Selection of a crystal from crystals that contain lead for a set onset of strong absorption

To identify which of 9 crystals that contain lead had an onset of strong absorption of 3.71 eV within 0.10 eV, the candidates were calculated individually with HSE06 in VASP.

Earlier calculations had already provided the band gap for each candidate, as shown below.

| candidate | band gap (eV) |
|---|---|
| Ge3PbTe4 (R3m) | 0.867 |
| MgPb2SeS2 (I4/mmm) | 1.613 |
| MgPbP2 (I-42d) | 1.148 |
| Ba3PbO4 (Amm2) | 2.726 |
| ZrSnPb2O6 (P4/mmm) | 3.586 |
| Ti2SnPbO6 (I4mm) | 2.397 |
| PbTiO3 (P4mm) | 3.204 |
| SiPb6O8 (F-43m) | 3.199 |
| PbTe (NiAs type) | 0.420 |

Earlier results for crystals that contain lead showed that those with a larger band gap mostly had a higher onset of strong absorption, and this guided the choice of candidates.

For MgPbP2, the first candidate, the calculated onset of strong absorption was 2.06 eV.

As the value fell short of the target, the next candidate was Ba3PbO4, whose band gap was larger at 2.726 eV. The result was 3.72 eV.

This crystal matched the target of 3.71 eV, and the search ended after two runs.